Biaxial strain in its plane required for a given mean nearest-neighbour distance of Ge2TeSeS2 (single layer)

This section determines the biaxial strain in its plane for which the mean nearest-neighbour distance of Ge2TeSeS2 (single layer) is 2.504 Å within 0.001 Å. All runs use PBE in VASP 6.6.1. Runs are available at -1.6, -0.8, 0, +0.8 and +1.6 % and at no intermediate or further settings.

The first calculation is done at 0 % and gives 2.494 Å. It is known that stretching a crystal usually moves its atoms apart. With the current value too low, this points to +0.8 % as the next setting. The run gave 2.499 Å.

From the last two runs, a linear estimate gives roughly +1.60 %. The next run is therefore at +1.6 %, the nearest possible setting, and gives 2.504 Å. This meets the target within the tolerance. The search stops here, with three runs made in total.